Which of the films that contain oxygen has the wanted electron affinity?

Our goal is an electron affinity of 4.6 eV, within 0.1 eV, among 9 films that contain oxygen. We compute the electron affinity of one candidate after another with rSCAN in VASP 6.6.1. All structures here are relaxed beforehand with PBE. We already know the band gap of each candidate from previous calculations. The values are as follows.

| candidate | crystal structure | film | band gap (eV) |
|---|---|---|---|
| Li2NbSbO6(11-20) | R-3 | 10.4 Å | 2.5 |
| HfTiO4(100) | I-4m2 | 7.8 Å | 3.3 |
| Zr2Ti2SeO7(100) | – | 8 Å, Se at the surface | 2.8 |
| In2Si2O7(110) | C2/m | 15.7 Å | 2.7 |
| Y2O3(010) | Pbcn | 8.7 Å | 3.1 |
| TaAlO4(110) | I4_1md | 9.2 Å | 3.5 |
| ZrTiO4(100) | – | 8 Å, O at the surface | 3.3 |
| PrClO(100) | P4/nmm | 4.0 Å | 1.1 |
| MgO(10-10) | P6_3/mmc | 18.3 Å | 3.6 |

For films that contain oxygen, earlier results link a larger band gap to a smaller electron affinity in most cases. We let this steer the search.

1. First we calculate ZrTiO4(100), which gives an electron affinity of 3.9 eV.
2. The value is too low. Next comes Zr2Ti2SeO7(100), whose band gap of 2.8 eV is smaller, and it gives 4.6 eV.

Zr2Ti2SeO7(100) gives 4.6 eV, which meets the target of 4.6 eV.